For 14 crystals of two elements, RPBE+D3 calculations in GPAW determine the minimum direct gap one crystal at a time until one matches 1.49 eV within 0.08 eV. The table below shows the volume per atom of each candidate, as found in earlier calculations.

| candidate | structure | volume per atom (Å³) |
|---|---|---|
| CdTe | wurtzite | 35.31 |
| AlSb | wurtzite | 29.64 |
| GaP | R-3m | 21.09 |
| SiC | zinc blende | 10.51 |
| BP | R-3m | 11.79 |
| Li3Bi | P6_3/mmc | 20.39 |
| GaAs | wurtzite | 23.64 |
| AlP | R-3m | 21.19 |
| InSe | R3m | 30.18 |
| ZnTe | wurtzite | 28.79 |
| AlAs | zinc blende | 23.23 |
| GaP | zinc blende | 21.06 |
| Li3P | P6_3/mmc | 14.09 |
| GaP | wurtzite | 21.07 |

For crystals of two elements, earlier results link a larger volume per atom to a smaller minimum direct gap in most cases, and the choice of the next candidate follows this trend.

We start with GaAs, whose minimum direct gap comes out as 0.36 eV.

The result falls short of the target. We pick Li3P, with a smaller volume per atom of 14.09 Å³, and obtain 2.17 eV.

The last two results, joined by a straight line, point to a volume per atom of about 17.68 Å³. Of the candidates left, Li3Bi lies closest with 20.39 Å³. It gives 1.06 eV.

After three runs, the search stops with no crystal found. The results and the search rule place the volume per atom of the wanted crystal between 14.09 Å³ and 20.39 Å³. No untried candidate lies in this interval. The nearest value comes from Li3Bi, with 1.06 eV.